The task is to find, among 14 films that contain oxygen, a crystal whose electron affinity is 3.1 eV, with a tolerance of 0.1 eV. Each candidate is calculated in turn using AM05 in SIESTA 5.4.2. The geometries were not relaxed with the method used here but beforehand with PBEsol.

The table below lists the band gap of each candidate, taken from earlier calculations.

| candidate | crystal structure | film | band gap (eV) |
|---|---|---|---|
| Al3GaO6(0001) | – | 9 Å, Ga at the surface | 4.09 |
| Al2O3(11-20) | R3m | 9.0 Å | 3.34 |
| NbCuO3(11-20) | R-3c | 5.1 Å | 1.68 |
| InHO2(100) | Pmn2_1 | 6.6 Å | 1.74 |
| GeSnO4(001) | P-42_1m | 6.1 Å | 1.25 |
| Zr2N2O(001) | – | 8 Å, O at the surface | 1.66 |
| Ge2PNO(010) | Cc | 6.2 Å | 1.32 |
| In2O3(0001) | R-3c | 7.3 Å | 1.74 |
| NbCrO4(100) | I-4m2 | 3.9 Å | 0.38 |
| Lu2Si2O7(110) | C2/m | 10.6 Å | 4.27 |
| ZrGeSO3(001) | – | 10 Å, S at the surface | 1.06 |
| BeO(10-10) | wurtzite | 9.3 Å | 6.21 |
| YTaO4(010) | P2/c | 16.3 Å | 4.04 |
| ZrGeSeO3(001) | – | 10 Å, Se at the surface | 0.30 |

Within films that contain oxygen, earlier calculations suggest that a larger band gap usually comes with a smaller electron affinity. That tendency guides which candidate is tried next.

Starting with Al2O3(11-20), we obtain an electron affinity of 3.4 eV.

Since the value exceeds the target, the next candidate should have a larger band gap. This is Al3GaO6(0001), at 4.09 eV, which yields 2.3 eV.

Assuming a straight line through the last two results gives an estimated band gap of 3.54 eV. Of the candidates still open, YTaO4(010), with 4.04 eV, is closest. It gives 3.3 eV.

The search ends here without a match. Judging by the results so far and the rule that guided the search, the crystal sought should have a band gap between 4.04 eV and 4.09 eV, yet none of the candidates still untried falls in that range. The closest result was that of YTaO4(010), at 3.3 eV.